**Finding the biaxial strain in the (0001) plane that gives MoTe2 (P6_3/mmc) a chosen density**

In this search, the setting that changes is the biaxial strain in the (0001) plane, and the goal is a density of 7.571 g/cm³ for MoTe2 (P6_3/mmc), within 0.020 g/cm³. All runs use rev-vdW-DF2 in VASP 6.6.1. Only the following settings can be computed: -1.5, -0.75, 0, +0.75 and +1.5 %.

A first calculation at 0 % yields 7.666 g/cm³. With the current result too high, physics offers a clear hint: stretching a crystal usually lowers its density. Following that hint, the search moves to +1.5 %, which gives 7.502 g/cm³. The last two points, joined by a straight line, suggest about +0.87 %. So the next run is at +0.75 %, the nearest setting, with a result of 7.583 g/cm³. With this, the target of 7.571 g/cm³ is met within the tolerance, and no further runs are needed.